**Finding the pressure at which MnGaNiPt (F-43m) reaches a target maximum atomic spin moment**

Using GPAW 26.7.0 at the LDA level, I search for the pressure that brings the maximum atomic spin moment of MnGaNiPt (F-43m) to 3.230 μB, with a tolerance of 0.005 μB. All structures were relaxed with PBEsol prior to the calculations reported here. Calculations were feasible at 0, 4, 8 and 12 GPa and at no other setting.

The initial run at 0 GPa gives a value of 3.307 μB.

My first result, obtained at one limit of the settings, exceeded the target. With only one direction left to explore, I ran 8 GPa next and obtained 3.232 μB. The result agrees with 3.230 μB within the tolerance, which concluded the search. In total I made two runs.